## Adjustment of the pressure for a chosen maximum zone-centre phonon frequency without LO shift of MoSiC2 (P-4m2)

At what pressure does the maximum zone-centre phonon frequency without LO shift of MoSiC2 (P-4m2) come to 747.7 cm⁻¹, within 1.0 cm⁻¹? Calculations with LDA in CP2K provide the answer. Only a fixed set of settings could be run, namely 0, 2.5, 5 and 7.5 GPa.

The first run, at 0 GPa, gave 728.4 cm⁻¹. At the extreme setting used first, the result came out too low. This left settings on one side only, and the following run, at 2.5 GPa, gave 737.9 cm⁻¹. A straight line through the last two runs reaches the target at about 5.1 GPa. The nearest available setting is 5 GPa, and it gave 747.0 cm⁻¹. Since this value lies within the tolerance, no further runs were needed, and the search took three runs in total.

All of the calculations discussed above are summarised in the following table in order of execution.

| pressure (GPa) | max. phonon at Γ, no LO shift (cm⁻¹) |
|---|---|
| 0 | 728.4 |
| 2.5 | 737.9 |
| 5 | 747.0 |